The search ran over 9 films that contain indium, looking for an electron affinity of 3.603 eV within 0.030 eV. Candidates were calculated one after another with PBEsol+D3 in SIESTA 5.4.2. All the crystal structures had been relaxed beforehand with PBE, and those were the structures the calculations used. From earlier calculations we already had the band gap of each candidate, listed below.

```
candidate	crystal structure	film	band gap (eV)
Al2InSb3(11-20)	P3m1	9.0 Å	0.85
InN(11-20)	wurtzite	9.0 Å	0.44
InAlN2(11-20)	R3m	5.0 Å	0.45
AlIn2As2P(11-20)	P3m1	6.3 Å	0.55
InP(110)	zinc blende	16.9 Å	0.93
AlInAsP(11-20)	R3m	8.2 Å	1.34
Ga2InP3(110)	Cmc2_1	11.7 Å	1.45
InCuO2(11-20)	P6_3/mmc	6.7 Å	0.30
AlIn2P3(11-20)	P3m1	4.1 Å	2.01
```

Earlier work on films that contain indium had shown that a larger band gap mostly meant a smaller electron affinity, so we chose accordingly. We started with InP(110), which gave 4.187 eV. That was too high, so the next crystal had a larger band gap. It was Ga2InP3(110), with 1.45 eV, and it gave 3.786 eV. Since the result was above the target, we moved to a larger band gap and took AlIn2P3(11-20) (2.01 eV), which gave 3.585 eV. That result met the target, and we were done after three runs.